This search goes through 14 crystals that contain fluorine one at a time, calculating the maximum zone-centre phonon frequency without LO shift with PBE in Quantum ESPRESSO 7.5, until one reaches 786 cm⁻¹ within 60 cm⁻¹. For guidance, the known mean atomic mass of each candidate:

<table>
<tr><th>candidate</th><th>mean atomic mass (u)</th></tr>
<tr><td>YHF2 (P4/mmm)</td><td>32</td></tr>
<tr><td>RbF (zinc blende)</td><td>52</td></tr>
<tr><td>KNbF6 (P4_2/mcm)</td><td>31</td></tr>
<tr><td>KAgSiF6 (F-43m)</td><td>32</td></tr>
<tr><td>H4NF (P6_3mc)</td><td>6</td></tr>
<tr><td>LiPF6 (R-3)</td><td>19</td></tr>
<tr><td>LuF3 (P-3m1)</td><td>58</td></tr>
<tr><td>NaHF2 (R-3m)</td><td>15</td></tr>
<tr><td>NaScF4 (R-3m)</td><td>24</td></tr>
<tr><td>BaSr3F8 (Pm-3m)</td><td>46</td></tr>
<tr><td>CsMgF3 (cubic perovskite)</td><td>43</td></tr>
<tr><td>HfNF (Pmn2_1)</td><td>70</td></tr>
<tr><td>Ag2F (CdI2 type)</td><td>78</td></tr>
<tr><td>TlF (zinc blende)</td><td>112</td></tr>
</table>

As a guide: in earlier results for crystals that contain fluorine, a higher mean atomic mass usually came with a lower maximum zone-centre phonon frequency without LO shift.

1. The first candidate is NaHF2, and its maximum zone-centre phonon frequency without LO shift comes out as 1706 cm⁻¹.
2. That is too high, so a crystal with a higher mean atomic mass is next: BaSr3F8, whose mean atomic mass is 46 u. It gives 344 cm⁻¹.
3. As the result is below the target, the next candidate should have a lower mean atomic mass. KNbF6, at 31 u, comes out at 659 cm⁻¹.
4. Linear estimate from the last two results: a mean atomic mass of about 25 u. The closest remaining candidate is NaScF4, at 24 u, which gives 466 cm⁻¹.
5. NaScF4 does not follow the rule of thumb: its result is further from the target. Mean atomic mass alone is not enough to guide the choice, and we go on. Since that is too low, LiPF6 is run next for its lower mean atomic mass (19 u). It gives 771 cm⁻¹.

This crystal meets the target of 786 cm⁻¹, so no further candidates need checking.